Let us ask at what biaxial strain in the (001) plane the volume per atom of Ba2ZrTiO6 (P4mm) equals 14.385 Å³, allowing a tolerance of 0.060 Å³. The answer comes from calculations with PET-MAD-S 1.6, made in UPET. Only a discrete set of settings can be examined here, namely -3, -1.5, 0, +1.5 and +3 %.

We begin at +3 % and obtain 14.513 Å³. The value so far is too high. Since stretching a crystal usually gives it more volume, the next setting lies on the side that corrects this, and it is 0 %. It gives 13.938 Å³. With the target between the values at 0 % and +3 %, the next step is +1.5 %, lying between these two. It yields 14.217 Å³. The search ends without a setting that meets the tolerance. The neighbouring settings +1.5 % and +3 % give results on either side of 14.385 Å³, and of these +3 % comes closest, with 14.513 Å³. Interpolating linearly between them places the target at about +2.4 %.